Crystals that contain indium and the search for a wanted effective hole mass

Which of 10 crystals that contain indium has an effective hole mass of 1.790 mₑ, within 0.070 mₑ? We calculate the effective hole mass with r2SCAN+rVV10 in the unnamed code, one candidate at a time. Previous calculations provide the minimum direct gap of all candidates, and the following table summarizes them.

```
candidate	structure	minimum direct gap (eV)
GaInSeS	P-6m2	1.2
GaInS2	P6_3mc	1.5
YScInN3	I4mm	1.0
Al3GaInAs5	R3m	1.0
In4SbAsP2	I-42m	0.4
AlIn3O6	R3	2.6
InTe	P6_3/mmc	0.8
Y3GaInN5	R3m	1.9
GaInSe2	P6_3mc	0.9
In5As3P2	R3m	0.4
```

Earlier calculations on crystals that contain indium reveal a trend: the crystals with a larger minimum direct gap mostly show a larger effective hole mass as well. The search follows this trend.

For GaInSeS, our first candidate, the calculation yields 0.487 mₑ. Too low a value calls for a larger minimum direct gap. With 2.6 eV, AlIn3O6 fits, and its calculation yields 2.676 mₑ. Drawing a straight line through the two latest results, we expect the target at a minimum direct gap of roughly 2.0 eV. Y3GaInN5, with 1.9 eV, lies nearest among the rest. It yields 0.676 mₑ. After three runs, the search ends without a match. The results so far, together with the rule that guides the search, place the wanted crystal at a minimum direct gap between 1.9 eV and 2.6 eV, but none of the untried candidates falls in that range. The closest result belongs to AlIn3O6, at 2.676 mₑ.